We want the density of HfN (NiAs type) to be 13.85 g/cm³, within 0.02 g/cm³, and vary the strain along [0001] under uniaxial stress to get there. The calculations use PBEsol in VASP. Only the following settings can be run: 0, +1.2, +2.4 and +3.6 %.

Starting at 0 %, the value comes out as 14.10 g/cm³. The value so far is too high. Since stretching a crystal usually lowers its density, the next setting should lie on the side that corrects this, so the next run uses +2.4 %. It gives 13.90 g/cm³. The last step went the right way but not far enough, so the next run is at +3.6 %, further on. It gives 13.81 g/cm³. Since +2.4 % and +3.6 % are adjacent settings and the target 13.85 g/cm³ lies between their results, the search cannot go further. Neither result is within the tolerance. The closer is +3.6 %, giving 13.81 g/cm³. A linear estimate between the two places the target at roughly +3.1 %.